The aim is to find the biaxial strain in the (010) plane at which the density of TaVMoO8 (Cm) reaches 4.99 g/cm³, within 0.01 g/cm³, using MACE-MPA-0 calculations in MACE 0.3.16. We can run the calculations at -2.25, -1.5, -0.75 and 0 %, and at no other settings.

The search begins at 0 %, which gives 4.94 g/cm³. At present the value is too low. Physics tells us that stretching a crystal usually lowers its density, so -1.5 % comes next. Its result is 5.04 g/cm³. Following a linear estimate from the last two results, the target lies near -0.75 %, so the next run is at -0.75 %. It gives 4.99 g/cm³. Here the result falls within the tolerance around the target 4.99 g/cm³, and the search ends.

All of the runs mentioned above appear in the following table, in the order they were carried out.

```
strain (%)	density (g/cm³)
0	4.94
-1.5	5.04
-0.75	4.99
```